To find the biaxial strain in its plane at which C (single layer) has a mean nearest-neighbour distance of 1.4362 Å (within 0.0030 Å), I ran a series of LDA calculations with ABINIT. The calculations can only be done at -1, 0, +1 and +2 %, not at values in between.

At 0 %, the first result is 1.4137 Å. Because stretching a crystal usually moves its atoms apart, a result that is too low points toward +2 %. Running that setting gives 1.4420 Å. The target lies between the results at 0 % and +2 %, so the next run is at +1 %, in between, and it gives 1.4279 Å. Since +1 % and +2 % are neighbours and their results fall on either side of 1.4362 Å, there is no setting left between them to try. Neither is within the tolerance, so the best we can report is +2 % with 1.4420 Å, along with a linear estimate of about +1.6 % for where the target would be reached.